One of 11 crystals that contain ruthenium is wanted with a density of states near the Fermi level of 0.9 states/eV per atom, within 0.1 states/eV per atom. Candidates are calculated one at a time with LDA (VWN), using FLEUR. The structures themselves were not optimized in this step but had already been relaxed with r2SCAN. The table below lists the mean atomic mass of each candidate, which is already known.

| candidate | structure | mean atomic mass (u) |
|---|---|---|
| SrRuO3 | I4/mcm | 47.34 |
| YRu2P2 | I4/mmm | 70.60 |
| Al2Ru | antifluorite | 51.68 |
| PtRu | P4/mmm | 148.07 |
| Al2CoRu | Heusler | 53.49 |
| Pt3Ru | Cu3Au type | 171.58 |
| Ru3Mo | P6_3/mmc | 99.79 |
| TaRu3 | Cu3Au type | 121.04 |
| TaRuPb2O6 | P4/mmm | 79.24 |
| Co6NiRu | Pmm2 | 64.17 |
| TaAlRhRu | P4mm | 102.98 |

Earlier results for crystals that contain ruthenium offer a useful guide: among them, a higher mean atomic mass mostly goes with a higher density of states near the Fermi level. That pattern shapes the choice of which candidate to try. The calculation begins with Pt3Ru and returns 1.5 states/eV per atom. The value lies above the target. A lower mean atomic mass is needed, and TaRu3, with 121.04 u, gives 1.1 states/eV per atom. Following a straight line through the last two points leads to a mean atomic mass of about 95.77 u. The best match left is Ru3Mo, with 99.79 u, and the calculation returns 0.9 states/eV per atom. This is within the tolerance of the target value, so this crystal is the answer.